Here the question is which of 11 crystals of space group C2/m gives a band gap of 4.384 eV. A deviation of 0.200 eV is allowed. The band gap is calculated candidate by candidate, using GLLB-SC in GPAW. A separate method was used for the structures. They were relaxed with PBEsol first.

The mean atomic mass is already available for all candidates. The table gives it.

| candidate | mean atomic mass (u) |
|---|---|
| HfSiGe4N8 | 44 |
| NaTlSb2Se4 | 98 |
| Si5Ge | 36 |
| Na2CdSnSe4 | 74 |
| SnPb3Te2Se2 | 144 |
| YAl3N4 | 28 |
| Si3SnO8 | 28 |
| Zn3Bi2S2Cl8 | 64 |
| MgGeO3 | 29 |
| LiCuO2 | 26 |
| GaAl3N4 | 26 |

Earlier results cover crystals of space group C2/m. In them, the band gap is mostly smaller where the mean atomic mass is higher. This helps decide which candidate to try.

The first calculation is for Na2CdSnSe4. It gives a band gap of 0.917 eV.

The result is below the target. A crystal with a lower mean atomic mass is needed. GaAl3N4 has a mean atomic mass of 26 u, and it gives 4.397 eV.

This crystal meets the target of 4.384 eV. The search is complete.